To find the crystal among 11 crystals of space group Pmm2 whose formation energy is -1.769 eV/atom, within 0.070 eV/atom, the candidates were calculated one by one with ABINIT at the PBE level.

The table below lists the known mean atomic mass of all the candidates.

| candidate | mean atomic mass (u) |
|---|---|
| GeSn2C | 80.5 |
| Ba2Li2AsP | 65.7 |
| Ca2Li2AsP | 33.3 |
| YSc6AlN8 | 31.1 |
| Sr2Li2AsP | 49.2 |
| GeSn2Pb | 129.3 |
| YAl2InN4 | 39.2 |
| PtIrRuW | 168.1 |
| Ag2AuRu | 128.4 |
| ZrHf2Ti4NbSi8 | 59.8 |
| TiRuBi2O6 | 66.3 |

The choice of candidates was guided by earlier results for crystals of space group Pmm2, which show that those with a higher mean atomic mass mostly have a higher formation energy as well.

The search begins with Ag2AuRu, for which the calculation gives 0.345 eV/atom.

The result is too high, which points to a lower mean atomic mass. The next candidate is therefore YSc6AlN8, with a mean atomic mass of 31.1 u, and it gives -1.735 eV/atom.

This value is sufficiently close to the target, so this crystal is the one the search was aiming for.